Problem: at which biaxial strain in the (001) plane does the minimum direct gap of SrZrO3 (Pnma) reach 3.59 eV, within 0.01 eV? We answer this with PBEsol calculations in Quantum ESPRESSO 7.5. Calculations are available only at the following settings: 0, +0.75, +1.5 and +2.25 %.

At 0 %, the first result is 3.79 eV.

Our first choice was an extreme setting, and it produced a value that is too high. Only one side of the range is left to search. Running +1.5 % gives 3.67 eV.

From a linear estimate based on the last two results, the target lies near +2.50 %. At +2.25 %, the closest setting, the result is 3.59 eV.

So +2.25 % is the answer, giving 3.59 eV.